A screen of crystals that contain caesium by mean nearest-neighbour distance

Here the question is which of 12 crystals that contain caesium gives a mean nearest-neighbour distance of 2.129 Å. A deviation of 0.040 Å is allowed. The mean nearest-neighbour distance is calculated candidate by candidate, using SevenNet-0 in SevenNet. The table lists the mean atomic mass of each candidate. These values are already known.

```
candidate           structure  mean atomic mass (u)
CsCdI3       cubic perovskite                125.20
Cs2Sr2BrCl5            I4/mmm                 69.82
CsKF2                    R-3m                 52.50
CsRbSiI5Br               Imm2                106.76
CsW2O6                  Fd-3m                 66.29
CsFeS2                   Immm                 63.22
Cs3FeF6                 Fm-3m                 56.86
CsYTi2O6               P4/mmm                 41.35
Cs2PtI6                 Fm-3m                135.81
CsNbO3       cubic perovskite                 54.76
Cs2ZrI6                 Fm-3m                124.27
CsNbS3       cubic perovskite                 64.40
```

Earlier results cover crystals that contain caesium. In them, the mean nearest-neighbour distance is mostly larger where the mean atomic mass is higher. This helps decide which candidate to try.

The first candidate is CsNbS3. Its mean nearest-neighbour distance comes out at 2.672 Å. Too high. The next candidate needs a lower mean atomic mass. That is CsYTi2O6, at 41.35 u. Its result is 2.120 Å. That is close enough to 2.129 Å. So this crystal is the answer. It took two runs.